This page tracks a search through 12 crystals of two elements for a band gap of 2.14 eV within 0.10 eV, with each candidate calculated separately in SIESTA 5.4.2 at the PBE+D3(BJ) level. These calculations start from structures that had already been relaxed with PBEsol.

The following table lists the mean atomic mass of all candidates, which is already available.

```
candidate	mean atomic mass (u)
ZnTe (wurtzite)	96.5
CdSe (wurtzite)	95.7
GeO2 (P4_12_12)	34.9
Ge3N4 (Fd-3m)	39.1
AlN (wurtzite)	20.5
Si3N4 (P6_3/m)	20.0
CdS (zinc blende)	72.2
Si3N4 (Fd-3m)	20.0
CdSe (zinc blende)	95.7
SnO2 (P3_121)	50.2
CdO (wurtzite)	64.2
SiC (R3m)	20.0
```

To pick candidates, we rely on what earlier results for crystals of two elements show: those with a higher mean atomic mass mostly have a smaller band gap.

For ZnTe, the first candidate, the calculation yields 1.57 eV. Below target. A candidate with a lower mean atomic mass is taken: CdSe (wurtzite), mean atomic mass = 95.7 u, giving 0.85 eV. Contrary to the rule of thumb, CdSe (wurtzite) takes us further from the target, which shows that the mean atomic mass alone does not decide the outcome. We carry on from here. Because the result is too low, we choose CdO next, whose mean atomic mass of 64.2 u is lower. Its value is 0.00 eV. The result for CdO moved away from the target, against the rule of thumb, so the mean atomic mass is clearly not all that counts. The search continues. Because the result is too low, we choose Si3N4 (P6_3/m) next, whose mean atomic mass of 20.0 u is lower. Its value is 4.12 eV. Drawing a straight line through the two latest results suggests a mean atomic mass of roughly 41.2 u. The closest remaining crystal is Ge3N4, at 39.1 u, which yields 2.16 eV. This is the crystal we were looking for, so the search ends here, after five runs.